Calculations with PBEsol in VASP 6.6.1 determine the biaxial strain in the (0001) plane that brings the maximum atomic spin moment of MnCoSn2O6 (R3) to 4.127 μB within 0.005 μB. Runs are possible only at -3.6, -2.4, -1.2 and 0 %.

The first run, at -1.2 %, gives 4.194 μB. Too high, direction unknown from one run. Second run at -3.6 % gives 4.126 μB. Done: -3.6 %, 4.126 μB, after two runs. Exactly 4.127 μB lies at about -3.56 %, interpolated between runs.